## Screening crystals that contain zirconium by longitudinal speed of sound

We calculate the longitudinal speed of sound of 14 crystals that contain zirconium one after the other with PBEsol in VASP, until a value lies within 0.100 km/s of 10.160 km/s.

Earlier calculations already provide the volume per atom for each candidate. These values are:

| candidate | structure | volume per atom (Å³) |
|---|---|---|
| ZrS | WC type | 17.296 |
| ZrHfO4 | Cmmm | 12.535 |
| ZrNbC | R3m | 15.184 |
| ZrGeO4 | P-42_1m | 11.058 |
| ZrO2 | Pca2_1 | 11.239 |
| ThZrTiO6 | Cm | 13.625 |
| ZrC | rock salt | 12.744 |
| ZrTiNi2Sn2 | P-4m2 | 17.791 |
| ZrSe | NiAs type | 19.311 |
| ZrP | rock salt | 17.942 |
| ZrZn3 | Cu3Au type | 16.087 |
| SrZrN2 | R-3m | 14.288 |
| ZrV2B6 | R-3m | 8.563 |
| ZrHf3O8 | P2/m | 12.436 |

Among crystals that contain zirconium, a larger volume per atom has mostly gone with a lower longitudinal speed of sound in earlier results, and the search uses this as a guide.

Candidate 1, ZrGeO4, yields 7.891 km/s. Too low. Next is ZrV2B6, whose volume per atom is smaller at 8.563 Å³. Result: 10.137 km/s. This value matches the target of 10.160 km/s within the tolerance, so the search ends with this crystal.